# Finding the biaxial strain in the (001) plane that gives Ta2Nb4AsP5 (Imm2) the wanted mean nearest-neighbour distance

Using UPET 0.3.1 with PET-OMAD-S, I searched for the biaxial strain in the (001) plane at which the mean nearest-neighbour distance of Ta2Nb4AsP5 (Imm2) comes to 2.5172 Å, within 0.0010 Å. The runs are limited to the following settings: -1.5, -0.75, 0, +0.75 and +1.5 %.

Run 1 at +1.5 % comes out at 2.5314 Å. Stretching a crystal usually moves its atoms apart. Given that the value is too high, +0.75 % is the sensible next setting, and it gives 2.5263 Å.

A straight line through the last two runs reaches the target at about -0.59 %. The nearest available setting is -0.75 %, which gives 2.5166 Å. That meets the target of 2.5172 Å within the tolerance. The search is finished.